Problem: determine the biaxial strain in its plane that gives WMo3Se7S (single layer) a minimum direct gap of 1.46 eV ± 0.02 eV. Method: r2SCAN, as run in VASP. Runs can be carried out at -2, -1, 0, +1 and +2 %, and at no other setting.

At +2 %, the starting point, the result is 1.37 eV. Since the first run sat at the end of the available range and fell short of the target, the remaining candidates all lie on one side. 0 % is taken next and yields 1.55 eV. A straight line through the last two runs reaches the target at about +1.0 %. The nearest available setting is +1 %, which gives 1.45 eV. The target is reached within the tolerance after three runs, and the search ends here.

All runs described above are collected in the following table in the order of execution.

| strain (%) | minimum direct gap (eV) |
|---|---|
| 2 | 1.37 |
| 0 | 1.55 |
| 1 | 1.45 |